Locating the pressure that gives MoTeO6 (P4/mmm) a chosen lattice parameter a

Calculations with PBE, run in GPAW, are used to find the pressure at which MoTeO6 (P4/mmm) has a lattice parameter a of 5.3335 Å to within 0.0070 Å. Calculations are restricted to 0, 5, 10 and 20 GPa, with no values in between.

Starting at 10 GPa gives 5.2904 Å.
5 GPa is chosen next because the value is too low and pressure usually shortens the lattice parameters. It gives 5.3293 Å.
That meets the target of 5.3335 Å within the tolerance, and the search stops after two runs.